For LiBr (wurtzite), the pressure is sought at which the density equals 3.31 g/cm³ within a tolerance of 0.02 g/cm³. The calculations use PBEsol in Quantum ESPRESSO 7.5. At settings other than 0, 1.5, 3 and 4.5 GPa, no runs could be done.

The search begins at 4.5 GPa, where the result is 3.44 g/cm³. The current result is too high, and pressure raises the density. This fixes the side on which the next setting is chosen. At 1.5 GPa the calculation gives 3.14 g/cm³.

A linear estimate from the last two results places the target near 3.2 GPa. The run is made at 3 GPa, the closest available setting, and yields 3.30 g/cm³. Since this value satisfies the tolerance, the search terminates after three runs.